Which biaxial strain in the (111) plane gives BeSe (zinc blende) a band gap of 2.29 eV within 0.01 eV? Calculations with WC in ABINIT answer this. Runs are restricted to -3, -2, -1 and 0 %, with no intermediate settings possible.

A first calculation at 0 % returns 2.46 eV. Since the first run, at the extreme setting, came out too high, the search can only move in one direction. -2 % comes next and gives 2.29 eV. The tolerance is met, and the search concludes.